Question: at which thickness of a film with (11-20) faces does the band gap of MgZn2O3 (P3m1) reach 1.669 eV, within 0.020 eV? The answer is obtained from PBEsol calculations in VASP 6.6.1. Calculations are available only at 4.8, 6.5, 8.1 and 9.7 Å.

Starting at 6.5 Å, the value obtained is 1.818 eV.

The result lies above the target. To find out which way the value moves, a run at 4.8 Å is made, giving 1.934 eV.

Wrong direction. Reversing to 9.7 Å yields 1.591 eV.

Since the results at 6.5 Å and 9.7 Å bracket the target, 8.1 Å is tried next and gives 1.669 eV.

This satisfies the tolerance for the target value 1.669 eV, and the search ends after four runs.